The task is to identify which of 13 crystals of space group R3c has a formation energy of -1.413 eV/atom, within 0.070 eV/atom. The formation energy is calculated for one candidate at a time with HSE06 in VASP.

The mean atomic masses of the candidates are known beforehand and are tabulated below.

| candidate | mean atomic mass (u) |
|---|---|
| ScGaO3 | 33 |
| ScAlO3 | 24 |
| AlInO3 | 38 |
| AlGaO3 | 29 |
| LiTaSe3 | 85 |
| NaTaO3 | 50 |
| LiNbO3 | 30 |
| AlBiO3 | 57 |
| ZnSiO3 | 28 |
| LiTaO3 | 47 |
| MgTiO3 | 24 |
| CdSnO3 | 56 |
| InBiO3 | 74 |

Earlier results for crystals of space group R3c show that those with a higher mean atomic mass mostly have a higher formation energy. This guides the choice of the next candidate.

A first calculation, for ScGaO3, gives -2.830 eV/atom. The result lies below the target, so AlBiO3 is taken next because of its higher mean atomic mass of 57 u. It gives -2.134 eV/atom. Using a linear estimate from the last two results, the target corresponds to a mean atomic mass of about 82 u. LiTaSe3 is closest with 85 u, and its calculation yields -0.878 eV/atom. From a straight line through the previous two results, the target should lie at a mean atomic mass of about 73 u. The nearest remaining crystal, InBiO3 at 74 u, gives -1.384 eV/atom. This is the crystal that was sought, and the search ends.